Which of 12 films with (100) faces reaches an electron affinity of 4.67 eV, within 0.07 eV, is settled by calculation. With PBEsol in GPAW 26.7.0, the candidates are treated one at a time. Previous calculations provide the band gap for all candidates. They are shown in the table that follows.

```
candidate        crystal structure    film  band gap (eV)
Ga5SbAs4(100)                 Imm2   4.1 Å           1.37
Tl2FeGeTe4(100)              I-42m  12.3 Å           0.15
Cd2SiSnP4(100)                 I-4  11.5 Å           0.87
LiAgSe(100)                   P2_1   4.1 Å           1.32
Ag5Br2Cl3(100)                Immm   7.8 Å           0.95
MgF2(100)                   rutile   9.3 Å           6.49
Al2InAs3(100)                I-4m2   8.2 Å           0.97
YMnO3(100)                    Pnma   5.6 Å           1.03
PbSnS2(100)                   C2/m   8.2 Å           0.95
SrTiO3(100)                 I4/mcm  11.0 Å           2.52
Pb4TeSe2S(100)              I4/mmm  15.4 Å           0.35
Al4GaAs5(100)                  I-4  13.5 Å           0.56
```

Within films with (100) faces, earlier results show a larger band gap mostly paired with a smaller electron affinity, and this is what guides the choice here.

1. The first candidate is Cd2SiSnP4(100), whose electron affinity comes out as 4.19 eV.
2. Too low. Following the rule of thumb, we choose Tl2FeGeTe4(100), whose band gap of 0.15 eV is smaller, and find 4.65 eV.

This crystal is therefore the one we were looking for.